# Sc5Al2N7 (R-3m): finding the strain along [0001] under uniaxial stress that gives a wanted density

The question is which strain along [0001] under uniaxial stress gives Sc5Al2N7 (R-3m) a density of 4.248 g/cm³, within 0.006 g/cm³. It was answered by calculations with PBE in VASP 6.6.1. Calculations are available only at the following settings: -2, -1, 0, +1 and +2 %.

The first run, at 0 %, gives 4.193 g/cm³. The value so far is too low. Since stretching a crystal usually lowers its density, the next setting to try is -2 %, which gives 4.248 g/cm³. That is close enough to the target of 4.248 g/cm³, and the search ends.